# Selection of a crystal from point defects in crystals that contain boron for a set maximum gap near the Fermi level

To identify which of 11 point defects in crystals that contain boron had a maximum gap near the Fermi level of 1.1 eV within 0.1 eV, the candidates were calculated individually with r2SCAN in VASP. The table below gives the change in volume per atom of every candidate, as known from previous calculations.

| candidate | crystal structure | defect | change in volume (%) |
|---|---|---|---|
| KNa2BN2 | I4/mmm | Pb-doped, cell of 30 atoms | 4.36 |
| Ca3LiMgB3N6 | R-3m | C-doped, cell of 28 atoms | 1.41 |
| FeBO3 | R-3c | Co-doped, cell of 40 atoms | -0.77 |
| AlBO3 | R-3c | Sn-doped, cell of 40 atoms | 5.61 |
| Ga2InBP4 | Pmm2 | 25% Zn | -0.89 |
| RhBO3 | R-3c | Pt-doped, cell of 40 atoms | 1.27 |
| B6P | R-3m | Se-doped, cell of 28 atoms | 2.51 |
| BN | zinc blende | Al-doped, cell of 54 atoms | 2.68 |
| Al3B5N8 | Cm | Zn-doped, cell of 32 atoms | 0.24 |
| BP | wurtzite | 4.17% Sn | 3.88 |
| AlBN2 | P3m1 | 25% Si | 5.81 |

Earlier work on point defects in crystals that contain boron had shown a general tendency for a larger change in volume per atom to accompany a larger maximum gap near the Fermi level, and the search followed this tendency.

For Se-doped B6P, the first candidate, the calculated maximum gap near the Fermi level was 1.3 eV. Being too high, the result led to the choice of C-doped Ca3LiMgB3N6, a crystal with a smaller change in volume per atom of 1.41 %, which yielded 1.5 eV. The value for C-doped Ca3LiMgB3N6 departed from the target rather than approaching it, indicating that factors other than the change in volume per atom were involved. As the value exceeded the target, the next candidate was Pt-doped RhBO3, whose change in volume per atom was smaller at 1.27 %. The result was 1.1 eV. This crystal matched the target of 1.1 eV, and the search ended after three runs.